For Sr3Ca4 (Cm), the question is which share of Ca replaced by La gives a volume per atom of 42.22 Å³ within 0.20 Å³. It is answered with PET-OMAD-S calculations, run in UPET. Runs are possible at 0, 37.5, 62.5, 87.5 and 100 %, and not at any setting in between.

A first run is made at 87.5 %. It gives 40.89 Å³.

This is too low. With only one run, the direction is not yet known, so a second run is made at 62.5 %. It gives 42.24 Å³.

This is close enough to the target to fall within the tolerance, and the search finishes with two runs.